The question here is which of 8 crystals of space group Cmmm that contain ruthenium has a formation energy of 0.4108 eV/atom, within 0.1000 eV/atom. The formation energy is calculated for one candidate at a time with LDA in VASP.

For all candidates the mean atomic mass is known in advance, as the following table shows.

\begin{tabular}{lr}
\hline
candidate & mean atomic mass (u) \\
\hline
FeRu & 78 \\
CuRu & 82 \\
Ru3PbO8 & 53 \\
NbRuO4 & 43 \\
TaRuO4 & 58 \\
VRuO4 & 36 \\
CuRuMo2 & 89 \\
Al4CuRu & 45 \\
\hline
\end{tabular}

The choice is guided by earlier results for crystals of space group Cmmm that contain ruthenium, where the formation energy is mostly higher when the mean atomic mass is higher.

1. The first calculation, for VRuO4, yields −2.1090 eV/atom.
2. With the last result too low, FeRu is chosen next for its higher mean atomic mass of 78 u. Its calculation gives 0.3479 eV/atom.

This crystal is therefore the one the search was looking for, and the search ends after two runs.